Using SevenNet-0 in SevenNet, we calculate the volume per atom of BaPt5 (P6/mmm) at several values of the biaxial strain in the (0001) plane until it reaches 20.134 Å³, within 0.030 Å³. Here the available settings are -1.5, -0.75, 0, +0.75 and +1.5 %, and results exist for no others.

The first run, at 0 %, gives 19.962 Å³. As the value we have is too low, we use the fact that stretching a crystal usually gives it more volume to decide where to go next. This points to +1.5 %, for which the calculation gives 20.279 Å³. Drawing a straight line through the last two results, we expect the target near +0.81 %. We therefore run at +0.75 %, the closest available setting, and obtain 20.119 Å³. This meets the target of 20.134 Å³ within the tolerance, which ends the search.

The table below lists every run described above, in the order in which it was carried out.

| strain (%) | volume per atom (Å³) |
|---|---|
| 0 | 19.962 |
| 1.5 | 20.279 |
| 0.75 | 20.119 |